We seek the strain along [100] under uniaxial stress at which Cd2TeSe (P-4m2) attains a volume per atom of 30.864 Å³ to within 0.020 Å³, determining it through Stillinger-Weber calculations in LAMMPS. In practice this question can only be addressed at 0, +1, +2 and +3 %, since these are the only settings at which runs are possible.

Starting at 0 %, one obtains 30.729 Å³. The result so far was too low, and since stretching a crystal usually gives it more volume, the next run used +1 %, which gave 30.867 Å³. As this result falls within the tolerance around the target of 30.864 Å³, the search stopped at this point. An interpolation between the runs places the exact value of 30.864 Å³ at about +0.98 %.